Among 14 crystals that contain carbon, the task is to find one with a density of 3.321 g/cm³, within 0.400 g/cm³. Candidates were run with AM05 in Quantum ESPRESSO 7.5, one by one.

The mean atomic mass of every candidate is already known and is listed below.

| candidate | structure | mean atomic mass (u) |
|---|---|---|
| ZrSiC2 | P6_3mc | 35.8 |
| CaP2C | R-3m | 28.5 |
| TiSiC2 | P6_3mc | 25.0 |
| Zr2RuC | P6_3/mmc | 73.9 |
| Hf2C | CdI2 type | 123.0 |
| CaCN2 | R-3m | 20.0 |
| VC | rock salt | 31.5 |
| ZrSiC2 | P3m1 | 35.8 |
| TaMoCS | P3m1 | 80.2 |
| Zr2C | CdI2 type | 64.8 |
| Ta2C | CdI2 type | 124.6 |
| ZrVC2 | P-6m2 | 41.5 |
| TiC | P6_3/mmc | 29.9 |
| ZrNbCN | P4/mmm | 52.5 |

The choice is guided by earlier results for crystals that contain carbon. In these, crystals with a higher mean atomic mass mostly also have a higher density. The first candidate is TiC, whose density comes out at 4.207 g/cm³. That is too high, so a crystal with a lower mean atomic mass comes next: CaCN2, with a mean atomic mass of 20.0 u. It gives 2.290 g/cm³. A straight-line estimate through the last two results lands at a mean atomic mass of about 25.3 u. Since TiSiC2, at 25.0 u, is closest among the rest, it was run next and gave 3.578 g/cm³. This crystal meets the target of 3.321 g/cm³ and is the one we wanted. The search took three runs.